The task is to find the biaxial strain in the (0001) plane at which ZrN (NiAs type) has a mean nearest-neighbour distance of 2.2568 Å, to within 0.0020 Å. The calculations use WC in SIESTA. Only the following settings are available for runs: -4.5, -3, -1.5 and 0 %.

Starting at 0 %, we find 2.2855 Å.

Here stretching a crystal usually moves its atoms apart. With the value so far too high, that places the next run at -3 %, and the result there is 2.2557 Å.

That is within the tolerance, and the search is complete.